## Which share of Ge replaced by C gives Ge (diamond) the Debye temperature I wanted

The question is at which share of Ge replaced by C the Debye temperature of Ge (diamond) reaches 2145.4 K, within 90.0 K. I answered it with PET-OMAD-S calculations in UPET. My runs are limited to 0, 37.5, 50, 87.5 and 100 %, with nothing in between.

I started at 37.5 % and got 528.5 K. This is below the target, but one run isn't enough to know where to go, so the second run was at 50 %, giving 703.6 K. The change was in the right direction, just too small, so the next run was at 87.5 %, which gives 1375.8 K. Right direction, not far enough. Going on to 100 % gives 2107.6 K. This is close enough to 2145.4 K, so no further runs were needed.